### Which of the crystals of space group R3m has the wanted minimum direct gap

The minimum direct gap is to be 3.87 eV, within 0.09 eV, for one of 10 crystals of space group R3m. Candidates are calculated singly with WC, using FLEUR MaX-R8.1. Structural relaxation had been carried out beforehand with PBE. Known values of mean atomic mass for the candidates:

| candidate | mean atomic mass (u) |
|---|---|
| Al2AsP | 40 |
| InGaZnO4 | 45 |
| Mg2AsI | 63 |
| AlBN2 | 16 |
| NaLiICl | 48 |
| BaTiO3 | 47 |
| Zn4CdS5 | 53 |
| Zr2Co2BiSb | 105 |
| VAlC2 | 25 |
| NaBiTeSe | 110 |

Earlier results suggest that, for crystals of space group R3m, a higher mean atomic mass usually comes with a smaller minimum direct gap, so we choose accordingly. First, VAlC2: 1.44 eV. Too low, so AlBN2 is tried next, with its lower mean atomic mass of 16 u. Result: 3.88 eV. This crystal therefore meets the requirement, which ends the search.